I searched for the biaxial strain in the (001) plane at which the calculated mean nearest-neighbour distance of CaNb2O6 (P4_2/mnm) equals 1.9892 Å within 0.0020 Å. All runs used r2SCAN in VASP. Only a fixed set of settings could be run, namely -3.6, -2.4, -1.2 and 0 %.

My first calculation was made at −1.2 % and gave 2.0036 Å. The last result was too high, and because stretching a crystal usually moves its atoms apart, the following run used −2.4 %. It returned 1.9880 Å. This falls within the tolerance, and the search was complete. Between the runs, the value of 1.9892 Å would be met exactly at roughly −2.31 %.